### Films with (001) faces: selection by electron affinity

Objective: an electron affinity of 4.0 eV ± 0.1 eV among 16 films with (001) faces. Method: PBE in VASP, one candidate per run. Prior to these calculations, all structures had been relaxed with PBEsol.

Earlier calculations give the following values of band gap for the candidates.

```json
[
  {"candidate": "GeSnO4(001)", "crystal structure": "–", "film": "8 Å, O at the surface", "band gap (eV)": 1.0},
  {"candidate": "TiO2(001)", "crystal structure": "Pnma", "film": "13.5 Å", "band gap (eV)": 2.6},
  {"candidate": "TiSiO4(001)", "crystal structure": "P2_1", "film": "4.8 Å", "band gap (eV)": 0.9},
  {"candidate": "SiGeN2O(001)", "crystal structure": "P2_1", "film": "19.2 Å", "band gap (eV)": 2.8},
  {"candidate": "Si(001)", "crystal structure": "Cmcm", "film": "6.3 Å, H-capped", "band gap (eV)": 0.7},
  {"candidate": "TaInSe2S2(001)", "crystal structure": "P2_1/c", "film": "12.7 Å", "band gap (eV)": 0.3},
  {"candidate": "Na3SbSe4(001)", "crystal structure": "I-43m", "film": "7.4 Å", "band gap (eV)": 1.6},
  {"candidate": "HfO2(001)", "crystal structure": "I4_1/amd", "film": "10.5 Å", "band gap (eV)": 3.6},
  {"candidate": "CsBSe3(001)", "crystal structure": "P2_1/c", "film": "11.8 Å", "band gap (eV)": 1.6},
  {"candidate": "Mg5Zn2O7(001)", "crystal structure": "C2/m", "film": "13.2 Å", "band gap (eV)": 2.0},
  {"candidate": "InSb(001)", "crystal structure": "Pa-3", "film": "4.0 Å", "band gap (eV)": 1.4},
  {"candidate": "SnTe(001)", "crystal structure": "rock salt", "film": "6.3 Å", "band gap (eV)": 0.5},
  {"candidate": "NbAlO4(001)", "crystal structure": "C2/m", "film": "18.5 Å", "band gap (eV)": 3.2},
  {"candidate": "SnO2(001)", "crystal structure": "P4_2/mnm", "film": "8.0 Å", "band gap (eV)": 0.6},
  {"candidate": "PbF2(001)", "crystal structure": "P2_12_12_1", "film": "16.1 Å", "band gap (eV)": 4.1},
  {"candidate": "LiAlO2(001)", "crystal structure": "P4_12_12", "film": "6.3 Å", "band gap (eV)": 3.9}
]
```

In earlier results for films with (001) faces, band gaps and electron affinities mostly moved in opposite directions: a larger band gap, a smaller electron affinity. This trend guides the selection here.

1. NbAlO4(001) is calculated first and gives 3.6 eV.
2. The result is too low. SiGeN2O(001), with a smaller band gap (2.8 eV), follows and gives 3.7 eV.
3. Too low. Moving to a smaller band gap, TiO2(001) (2.6 eV) is calculated and yields 4.0 eV.

This is the crystal that was looked for, and the search ends.